### Biaxial strain in the (0001) plane and the density of Pb6O (P-31c)

Using VASP with PBEsol, runs for Pb6O (P-31c) at different values of biaxial strain in the (0001) plane are made until the density comes within 0.01 g/cm³ of 11.33 g/cm³. Of all possible settings, only -3, -2, -1 and 0 % can be used in a run.

Starting point 0 % yields 11.29 g/cm³. Because stretching a crystal usually lowers its density, a value that is too low means stepping toward -2 %. Result: 11.43 g/cm³. Drawing a straight line through the two latest results puts the target at about -0.6 %, so -1 % is used as the nearest available setting. Result: 11.36 g/cm³. Search ends without a match. The target of 11.33 g/cm³ lies between the results for -1 % and 0 %, which are neighbouring settings, but neither is within tolerance. Closest is -1 % at 11.36 g/cm³. A straight line between the two results reaches the target at about -0.6 %.